At which pressure does the lattice parameter a of TiAl (P4/mmm) reach 2.781 Å, within 0.002 Å? I answer this with PBE calculations in VASP. Runs are available at 0, 1.5, 3 and 6 GPa and at no other setting.

I begin with 0 GPa, which yields 2.824 Å. The current result is too high. I use the fact that pressure usually shortens the lattice parameters to choose the side, and run 1.5 GPa. The result is 2.812 Å. According to a linear estimate from the last two runs, about 5.4 GPa should hit the target. The nearest available choice is 6 GPa. It yields 2.780 Å. This meets the target of 2.781 Å within the tolerance, and the search stops.